The task is to find, among 10 crystals of two elements, one with a maximum zone-centre phonon frequency without LO shift of 149.42 cm⁻¹ within 6.00 cm⁻¹. Each candidate is calculated in turn with SOGGA in VASP. From earlier calculations, the candidates have the mean nearest-neighbour distances shown in the table.

```
candidate     structure  mean nearest-neighbour distance (Å)
Cd2Pt      antifluorite                                 2.73
Cu2O              Pn-3m                                 1.83
In2Pt      antifluorite                                 2.75
CoNi3        Cu3Au type                                 2.44
InAs        zinc blende                                 2.63
PdSn          NiAs type                                 2.71
PtPb2          fluorite                                 2.89
PtSn          NiAs type                                 2.72
ZnSe        zinc blende                                 2.43
CoSn          NiAs type                                 2.55
```

For crystals of two elements, earlier results suggest that a larger mean nearest-neighbour distance mostly comes with a lower maximum zone-centre phonon frequency without LO shift. The candidates are picked with this in mind.

1. The search begins with InAs, which gives 211.19 cm⁻¹.
2. Since the value is too high, the search moves to a larger mean nearest-neighbour distance. The choice is Cd2Pt (2.73 Å), which gives 146.13 cm⁻¹.

That matches the target of 149.42 cm⁻¹, and the search stops after two runs.